We sought the biaxial strain in the (001) plane at which the volume per atom of YTaO4 (P2_1) reaches 12.21 Å³ to within 0.02 Å³, using PET-OMat-S+D3(BJ) calculations in UPET 0.3.1. Runs are available at 0, +0.8, +1.6 and +2.4 % and at no other settings.

We began at 0 %, which yielded 11.87 Å³. The next setting, +1.6 %, was selected on physical grounds: the value so far was too low, and stretching a crystal usually gives it more volume. This run gave 12.09 Å³. A linear estimate based on the last two runs places the target near +2.47 %. We therefore calculated at +2.4 %, the closest available setting, and obtained 12.20 Å³. The result is within the tolerance, and no further runs were needed. In total the search took three runs.

A complete record of these runs, given in the order in which they were performed, appears in the table below.

| strain (%) | volume per atom (Å³) |
|---|---|
| 0 | 11.87 |
| 1.6 | 12.09 |
| 2.4 | 12.20 |